Task: search 11 nickel-doped crystals that contain nitrogen for a change in volume per atom of -0.130 % within 0.030 %, running PBEsol in the unnamed code for one candidate at a time.

Below, distance to the site's neighbours for each candidate, taken from earlier calculations.

```
candidate	crystal structure	defect	mean distance to neighbours (Å)
SiN2	Pa-3	Ni-doped, cell of 48 atoms	1.922
VWN2	Imm2	Ni-doped, cell of 32 atoms	2.204
TiN	rock salt	Ni-doped, cell of 32 atoms	2.118
AlN	zinc blende	Ni-doped, cell of 54 atoms	1.935
NbN	WC type	Ni-doped, cell of 36 atoms	2.306
WN	WC type	Ni-doped, cell of 36 atoms	2.264
V2N3	P-3m1	Ni-doped, cell of 35 atoms	2.097
BN	wurtzite	Ni-doped, cell of 72 atoms	1.792
GaN	wurtzite	Ni-doped, cell of 36 atoms	1.937
CuPN2	I-42d	Ni-doped, cell of 64 atoms	2.037
ZrTi2Cr2N5	R3m	Ni-doped, cell of 40 atoms	2.126
```

Use the trend found earlier for nickel-doped crystals that contain nitrogen: a larger distance to the site's neighbours mostly means a smaller change in volume per atom.

Calculating Ni-doped TiN first yields a change in volume per atom of -0.234 %.

This is too low, so a crystal with a smaller distance to the site's neighbours comes next: Ni-doped CuPN2, with a distance to the site's neighbours of 2.037 Å. It gives -0.118 %.

This is the crystal sought, found after two runs.